Which strain along [100] under uniaxial stress gives Al2GaIn3N6 (Cm) a density of 5.92 g/cm³, within 0.01 g/cm³? Runs with PBEsol in Quantum ESPRESSO settle it. Runs can be done only at -3, -2, -1 and 0 %.

A first calculation at -3 % yields 5.95 g/cm³.
The value so far is too high. Since stretching a crystal usually lowers its density, the next setting is -2 %, which gives 5.92 g/cm³.
The result is close enough to 5.92 g/cm³, and the search ends here.